Finding the share of Si replaced by Ge that gives Si2N2O (Cmc2_1) a chosen refractive index at 589 nm with excitons

We look for the share of Si replaced by Ge at which the refractive index at 589 nm with excitons of Si2N2O (Cmc2_1) reaches 1.924, within 0.009, using HSE06+BSE in VASP. All crystal structures used here come from an earlier relaxation with r2SCAN. We can run at 0, 25, 50, 75 and 100 % only.

At 50 %, the first result is 1.999. Too high so far. To find the right direction, a second run at 25 % is made, giving 1.956. Next, a linear estimate: about 6 %. The nearest available setting is 0 %, and it gives 1.919. This lies within the tolerance of the target, so the search ends after three runs.